Controlling the density of FeNi3Pt2 (P4/mmm) with the biaxial strain in the (001) plane

For FeNi3Pt2 (P4/mmm), we look for the biaxial strain in the (001) plane that brings the density to 13.42 g/cm³, allowing a tolerance of 0.01 g/cm³. Each run is a PET-OMat-S calculation in UPET. We are restricted here to a fixed set of settings, namely -2, -1, 0, +1 and +2 %.

At -1 %, the first calculation yields 13.62 g/cm³. We know that stretching a crystal usually lowers its density. With the current value too high, this points to 0 % as the next setting, and the run there gives 13.54 g/cm³. That step helped, though not enough, so we continue to +2 %. The result there is 13.43 g/cm³. This value is close enough to the target, so the search is finished.